Target: a minimum direct gap of 3.01 eV for Si3Ge3N8 (Pm), within 0.01 eV. The setting varied is strain along [100] under uniaxial stress, and each run uses PBE in CP2K 2026.2. Calculations are restricted to -1.5, 0, +1.5 and +3 %, with no values in between.

First run: 3.21 eV at 0 %.

As the value is too high and the direction is not yet known, the next run is at +3 %. It yields 3.00 eV.

That is close enough to 3.01 eV, and the search finishes here.